Matching a target formation energy among crystals of four elements

Which of 11 crystals of four elements has a formation energy of −2.912 eV/atom, within 0.100 eV/atom? The formation energy is calculated for one candidate at a time with PBE in the unnamed code. Earlier calculations provide the mean nearest-neighbour distance of every candidate. The table shows them.

| candidate | structure | mean nearest-neighbour distance (Å) |
|---|---|---|
| In4Ni6CuPd | Pmm2 | 2.526 |
| PtIr3Si3Ge | Pm | 2.426 |
| Sr2HfSnO6 | P4/mmm | 2.226 |
| Ba3NaRu2O9 | P6_3/mmc | 2.146 |
| Sb4Te4SeS | Pm | 2.828 |
| CdHgTeS | P3m1 | 2.663 |
| NaLi2Cu3Cl6 | P31m | 2.375 |
| LaTaP2I2 | R-3m | 2.756 |
| TiNb5AlRu7 | Amm2 | 2.668 |
| CaHf2SnO6 | Amm2 | 2.071 |
| TaWSi2Ge2 | Amm2 | 2.688 |

Earlier results on crystals of four elements give a trend. Where the mean nearest-neighbour distance is larger, the formation energy is mostly higher. The choice of candidate follows it.

First comes Ba3NaRu2O9, with a formation energy of −1.875 eV/atom. Since this exceeds the target, the search moves to a smaller mean nearest-neighbour distance. CaHf2SnO6 has 2.071 Å and gives −2.842 eV/atom. This is the crystal sought. The search took two runs.